Task: find the biaxial strain in the (010) plane that brings the strain normal to the plane of YSc4GaN6 (Cmmm) to 1.1 % (tolerance 0.1 %). Method: r2SCAN, program: the unnamed code. The calculations are restricted to the settings -1.6, -0.8, +0.8 and +1.6 %.

The search begins at +1.6 %, where the value is -1.0 %. The current result is too low. It is known that a crystal that is stretched in a plane usually gets thinner across it. The search therefore moves to +0.8 %, which yields -0.5 %. From the last two runs, a straight line puts the target near -1.76 %. Taking the closest setting, -1.6 %, gives 1.1 %. The result lies within the tolerance, and the search stops here, after three runs.